Finding the strain along [100] under uniaxial stress that gives Al3As2P (Imm2) a chosen volume per atom

The strain along [100] under uniaxial stress is varied until the volume per atom of Al3As2P (Imm2), calculated with PBE in SIESTA, lies within 0.020 Å³ of 22.709 Å³. The choice is limited to -1, 0, +1 and +2 %, since runs are possible only there.

The first run, at +2 %, gives 23.050 Å³. So far the result is too high, and stretching a crystal usually gives it more volume. The search therefore continues with 0 %, giving 22.822 Å³.

The last two runs, joined by a straight line, point to about -1.0 %. At -1 %, the nearest available setting, the value is 22.703 Å³. That is close enough to 22.709 Å³. The search needed three runs in all.